Calculations with PET-MAD-S 1.6+D3(BJ) (UPET 0.3.1) were run on one candidate after the other to find which of 14 point defects in crystals that contain molybdenum has a substitution energy of −0.45 eV, with a tolerance of 0.09 eV. Listed below is the change in volume per atom for each candidate, as known from earlier calculations.

```
candidate    crystal structure                                                                defect  change in volume (%)
MoSeS                      R3m    As-doped, −3% biaxial strain in the (0001) plane, cell of 36 atoms                  0.54
Mo2TeSe3                  P3m1    Br-doped, −3% biaxial strain in the (0001) plane, cell of 24 atoms                  0.29
MoTeSe                   P-6m2                                            Sb-doped, cell of 24 atoms                 −0.05
WMo3S8                    Pmm2                                            Se-doped, cell of 24 atoms                  0.91
Mo4Se5S3                  P3m1                                            Sb-doped, cell of 36 atoms                  2.37
WMoSe2S2                  P3m1                                            As-doped, cell of 24 atoms                  0.57
Mo2TeS3                  P-6m2                                            Sb-doped, cell of 36 atoms                  0.13
Mo4Te3Se2S3                 Cm                                            Sb-doped, cell of 24 atoms                  0.10
Mo2TeSe2S                 P3m1  Sb-doped, +1.6% biaxial strain in the (0001) plane, cell of 24 atoms                  0.91
Mo4Se7S                   P3m1                                            As-doped, cell of 36 atoms                 −0.26
Mo4Te3Se5                 P3m1                                             S-doped, cell of 36 atoms                 −0.47
W3MoTe8                   Pmm2                                            Bi-doped, cell of 24 atoms                 −0.46
MoSe2                      R3m                                             S-doped, cell of 36 atoms                 −0.46
WMoS4                    P-6m2                                            In-doped, cell of 24 atoms                  3.18
```

Earlier results for point defects in crystals that contain molybdenum show that those with a larger change in volume per atom mostly have a higher substitution energy. This trend guided the choice of candidates.

The search opens with In-doped WMoS4, whose substitution energy comes out at 4.20 eV. The value lies above the target. The search therefore moves to S-doped Mo4Te3Se5, whose change in volume per atom of −0.47 % is smaller, and obtains −0.39 eV. This crystal is therefore the one sought, and the search ends here.